Which of 11 crystals of four elements has an elastic constant C12 of 99.86 GPa, within 6.00 GPa? To find out, we calculate the elastic constant C12 of one candidate after another with PET-OMAD-S in UPET.

Earlier calculations provide the mean nearest-neighbour distance for every candidate, as summarised below.

```
candidate,structure,mean nearest-neighbour distance (Å)
Nb4AlRuC2,P-3m1,2.32
Mg2CdPCl3,P4/mmm,2.58
ZrNb2MoN4,P-3m1,2.21
Hf2NbCN2,P3m1,2.21
TiTaW2Mo4,P4/mmm,2.72
CdPb2Te2S,P-3m1,2.98
TaNb2CN2,P-6m2,2.21
AlGa2SbAs2,P3m1,2.48
Mg2BeAsP,P3m1,2.48
Hg4TeSe2S,P3m1,2.63
Mg3ZnHg2S6,P3m1,2.43
```

Earlier results for crystals of four elements show that those with a larger mean nearest-neighbour distance mostly have a lower elastic constant C12. This guides the choice of the next candidate. The search begins with ZrNb2MoN4. Its calculated elastic constant C12 is 177.84 GPa. Since the value is too high, the next candidate is AlGa2SbAs2, with a larger mean nearest-neighbour distance of 2.48 Å. Its result is 35.92 GPa. A straight line through the last two results places the target at a mean nearest-neighbour distance of about 2.36 Å. The closest remaining candidate is Nb4AlRuC2 (2.32 Å), which gives 109.22 GPa. From a linear estimate through the last two results, the target lies near a mean nearest-neighbour distance of 2.34 Å. The closest remaining candidate is Mg3ZnHg2S6, at 2.43 Å, which gives 50.29 GPa. The search ends here without a match. Based on the results so far and the rule that guided the search, the wanted crystal should have a mean nearest-neighbour distance between 2.32 Å and 2.43 Å, but none of the untried candidates falls in that range. The closest result came from Nb4AlRuC2, at 109.22 GPa.